Looking through crystals that contain antimony for the right longitudinal speed of sound

We have 11 crystals that contain antimony and want one whose longitudinal speed of sound is 4.859 km/s, give or take 0.080 km/s. The longitudinal speed of sound is calculated with PET-OMat-S in UPET, one candidate at a time.

Here is the mean atomic mass of each candidate, which we already know:

```
candidate     structure  mean atomic mass (u)
Al3Ga2Sb2As3         Cm                    69
In2Au2SnSb          R3m                   144
BaCaMg4Sb4         P2/m                    76
GaIn3Sb4             Cm                   113
In4SbAsP2            Pm                    90
Ba2TaSbO6        P4/mmm                    67
FePd6Sb          P4/mmm                   102
Ga8SbP7              Cm                    56
AlGaSbAs           Pmm2                    73
ScGeSbSe4          Cmme                    79
Al2In3SbAs4          Cm                    82
```

Previous calculations on crystals that contain antimony show a pattern: where the mean atomic mass is higher, the longitudinal speed of sound is mostly lower. This steers our choice.

We began with Ga8SbP7, whose longitudinal speed of sound comes out at 5.441 km/s. The value is too high, so we went for BaCaMg4Sb4, which has a higher mean atomic mass of 76 u. It gives 4.079 km/s. A linear estimate from the last two results points to a mean atomic mass near 65 u. The nearest remaining candidate is Ba2TaSbO6 (67 u), which gives 5.280 km/s. From the last two points, a straight line suggests a mean atomic mass of about 70 u. We picked Al3Ga2Sb2As3, the closest remaining candidate at 69 u, and got 4.829 km/s. That matches the target of 4.859 km/s, so this crystal is our answer and the search is done.